## A search among crystals of space group P-3m1 for a given transverse speed of sound

We ask which of 15 crystals of space group P-3m1 has a transverse speed of sound of 1.46 km/s, within 0.07 km/s, and calculate the transverse speed of sound one candidate at a time with SevenNet-0 in SevenNet 0.13.0.

Each candidate comes with a known mean atomic mass, listed below.

| candidate | mean atomic mass (u) |
|---|---|
| Hf2SeN2 | 92.79 |
| Zr7VN8 | 50.10 |
| Nb2GeO6 | 39.38 |
| Ba3Nb2SnO9 | 57.37 |
| KLiNb2Se4 | 68.47 |
| CoNiAsP | 55.88 |
| Na2CrCoO4 | 27.61 |
| La2NbCrGe6 | 85.85 |
| Hf2NbCN2 | 81.65 |
| Zr2NbCN2 | 52.56 |
| Mo4BP2C | 58.57 |
| Sc3C2Cl | 32.39 |
| VMnBi2 | 130.96 |
| BeAl2Ni3 | 39.84 |
| VMnAs2 | 63.93 |

The choice follows a trend in earlier results for crystals of space group P-3m1: a higher mean atomic mass usually comes with a lower transverse speed of sound. KLiNb2Se4 comes first and gives 2.25 km/s. The result exceeds the target. We therefore pick Hf2SeN2, whose mean atomic mass is higher at 92.79 u, and obtain 2.28 km/s. Against expectation from the mean atomic mass, the value for Hf2SeN2 lies further from the target. We carry on with the search. Since the value lies above the target, we choose a higher mean atomic mass and calculate VMnBi2 (130.96 u), which gives 1.47 km/s. The search therefore ends with this crystal after three runs.